This memo tracks a search on AlAs (zinc blende). The strain along [110] under uniaxial stress is varied until the volume per atom is 21.42 Å³ within 0.02 Å³. All runs use GFN1-xTB in tblite 0.8.0. The run grid is fixed at -3, -1.5, 0, +1.5 and +3 %. Points between these settings cannot be run.

We begin at +1.5 % and get 21.82 Å³. The last result was too high. The next step follows because stretching a crystal usually gives it more volume. It is -1.5 %, which gives 21.58 Å³. A linear estimate puts the target near -3.5 %. The run at -3 %, the nearest available, gives 21.43 Å³. This is within the tolerance. The search ends after three runs.